Goal: a mean nearest-neighbour distance of 2.1346 Å, within 0.0300 Å. Candidates: 11 crystals that contain hafnium. Method: r2SCAN in VASP 6.6.1, one candidate per run.

Known in advance: the mean atomic mass of each candidate. Here it is:

\begin{tabular}{lrr}
\hline
candidate & structure & mean atomic mass (u) \\
\hline
HfTiRu2O8 & P2/m & 46.4 \\
HfTi5Si6 & Pmmm & 48.9 \\
BaCaHf2O6 & Amm2 & 63.0 \\
Hf2Ti5IrSi8 & Pm & 63.3 \\
BaSc2HfO6 & P4/mmm & 50.2 \\
Hf3Ge4Sn & P-43m & 118.1 \\
HfTiO4 & R-3m & 48.4 \\
Hf3Si3N8 & R3 & 52.3 \\
Sr2HfTiO6 & C2/m & 49.8 \\
Hf2TiSiO8 & Cmm2 & 46.7 \\
HfSiGe2O8 & Cmmm & 40.0 \\
\hline
\end{tabular}

Earlier results for crystals that contain hafnium show that a higher mean atomic mass mostly goes with a larger mean nearest-neighbour distance. This guides the choice. The first candidate is HfTiRu2O8. Its mean nearest-neighbour distance comes out at 1.9847 Å. Too low. We move to a higher mean atomic mass and pick Hf3Si3N8, whose mean atomic mass is 52.3 u. This gives 1.7951 Å. This is further from the target, not closer. So mean atomic mass does not explain everything. The search continues after Hf3Si3N8. Since the result is too low, we choose a crystal with a higher mean atomic mass. This is Hf2Ti5IrSi8, at 63.3 u. Its result is 2.4972 Å. From a straight line through the two most recent points, a mean atomic mass of about 57.6 u is expected to meet the target. Among those left, BaCaHf2O6 (63.0 u) is nearest, and its result is 2.1520 Å. So this is the crystal we were looking for.